### Finding a crystal with a set estimated Vickers hardness among crystals of space group I-4m2

Among 12 crystals of space group I-4m2, I am looking for one with an estimated Vickers hardness of 4.0 GPa, within 0.1 GPa. I calculate the estimated Vickers hardness one candidate at a time with GFN1-xTB in tblite 0.8.0.

Earlier calculations already provide the bulk modulus of each candidate. I list these values here.

| candidate | bulk modulus (GPa) |
|---|---|
| Al2GaAs3 | 63.4 |
| Al3AsP2 | 69.2 |
| Al5AsP4 | 69.1 |
| Ga3As2P | 60.4 |
| Si4GeSn | 78.5 |
| AlGa4SbAs4 | 57.6 |
| Si2GeSn3 | 65.5 |
| GaIn2AsP2 | 66.1 |
| Al2GaAsP2 | 68.3 |
| AlIn2AsP2 | 65.6 |
| Al2GaAs2P | 64.8 |
| AlGa2As3 | 58.9 |

Earlier results for crystals of space group I-4m2 show that those with a higher bulk modulus mostly have a higher estimated Vickers hardness, and I used this to guide my choice. The first candidate is Al2GaAs3, with an estimated Vickers hardness of 4.3 GPa. Since the result is too high, I moved to Ga3As2P, whose bulk modulus is lower at 60.4 GPa. The result is 4.8 GPa. For Ga3As2P the value moved the wrong way, contrary to what the rule of thumb suggests. So the bulk modulus does not decide everything, and I carry on. Since the result is too high, I moved to AlGa4SbAs4, whose bulk modulus is lower at 57.6 GPa. The result is 4.0 GPa. This crystal is the one that matches the target of 4.0 GPa, so the search is complete.